Target: a mean nearest-neighbour distance of 2.7663 Å for NiAg5Sn2 (Pmm2), within 0.0020 Å. Calculations with LDA in VASP search over strain along [100] under uniaxial stress. The search is limited to runs at -2, -1, 0, +1 and +2 %.

At 0 %, the result is 2.7711 Å. So far the result is too high, and stretching a crystal usually moves its atoms apart. The search therefore moves to -2 %: 2.7497 Å. One side of the target is at -2 %, the other at 0 %. The run at -1 %, between them, gives 2.7612 Å. The target of 2.7663 Å lies between the results for -1 % and 0 %, the two neighbouring settings, and is matched by neither within tolerance, so no setting is found. 0 % is closest, with 2.7711 Å. A linear estimate between them gives about -0.5 %.